**Finding the pressure at which AlIn6Sb4P3 (R3m) reaches a target lattice parameter c**

At which pressure does the lattice parameter c of AlIn6Sb4P3 (R3m) reach 75.0597 Å, within 0.0300 Å? Calculations with PBEsol in VASP 6.6.1 answer this. Runs can only be done at 0, 0.5, 1 and 1.5 GPa. Nothing in between is available.

We start at 0 GPa and obtain 75.2794 Å. So far the result is too high. It is known that pressure usually shortens the lattice parameters. This points to 0.5 GPa as the next setting, and it gives 75.0540 Å. That is close enough to the target of 75.0597 Å, so the search stops here after two runs.